# CdSn3S4 (R-3m): strain along [0001] under uniaxial stress required for a given transverse strain

Calculations with PBE in VASP were used to find at which strain along [0001] under uniaxial stress the transverse strain of CdSn3S4 (R-3m) came to 0.445 %, within 0.100 %. Calculations could be carried out only at -3, -1.5, +1.5 and +3 %.

The run at +1.5 % came first and gave -0.481 %. It was known that a crystal that is stretched in one direction usually shrinks across it. As the value was too low, -1.5 % was chosen next, and it gave 0.492 %. With 0.492 % at -1.5 %, the target of 0.445 % was met after two runs. Interpolation between the runs placed the exact value of 0.445 % at roughly -1.36 %.